The band gap of AlInO3 (R32) as a function of biaxial strain in the (10-10) plane

The aim is the biaxial strain in the (10-10) plane that brings the band gap of AlInO3 (R32) to 3.978 eV within 0.010 eV. The calculations use HSE06@PBE in GPAW. Prior to these calculations, the structures were relaxed with PBE. Calculations are available only at -3.6, -2.4, -1.2 and 0 %.

Starting at 0 %, we obtain 3.943 eV. At the extreme setting the first result was too low, which leaves settings on one side only. The next run, at -2.4 %, gave 4.038 eV. The linear estimate from the last two runs places the target near -0.9 %. We run at -1.2 %, the closest available setting, and obtain 4.001 eV. The search ends unsuccessfully: -1.2 % and 0 % are neighbours whose results enclose 3.978 eV, yet both miss the tolerance. Interpolating linearly gives about -0.7 %. Of the two, -1.2 % is closer, at 4.001 eV.